Searching crystals of space group Pm that contain phosphorus for a chosen density

We looked among 16 crystals of space group Pm that contain phosphorus for one whose density came to 4.296 g/cm³, within 0.300 g/cm³, calculating one candidate after another with PBEsol in GPAW.

The known mean atomic mass of the candidates is shown in the following table.

| candidate | mean atomic mass (u) |
|---|---|
| Al5SbAsP3 | 42.5 |
| Ta2NbPC2 | 85.0 |
| SbAs2P | 75.6 |
| SiGe5P8 | 45.6 |
| In6As5P | 91.2 |
| Na6Mn2AsPC2O14 | 23.1 |
| Al3InAs3P | 56.4 |
| SbP3 | 53.7 |
| Be2Si2As3P | 41.2 |
| Ta2NbAs2P | 105.9 |
| Si3Sn3P8 | 49.2 |
| Ta2NbPO2 | 86.3 |
| Ag6AsPSe8 | 86.6 |
| FeNiBP | 39.1 |
| FeCo4W3P4 | 80.6 |
| Al2B2PN3 | 18.6 |

Earlier results for crystals of space group Pm that contain phosphorus showed that those with a higher mean atomic mass mostly had a higher density, and this guided the choice.

1. The search began with SiGe5P8, which gave 3.391 g/cm³.
2. Since the value was below the target, SbP3 was tried next, with a higher mean atomic mass of 53.7 u. The result was 4.448 g/cm³.

That was close enough to 4.296 g/cm³, so this crystal was the one the search had been looking for. It took two runs.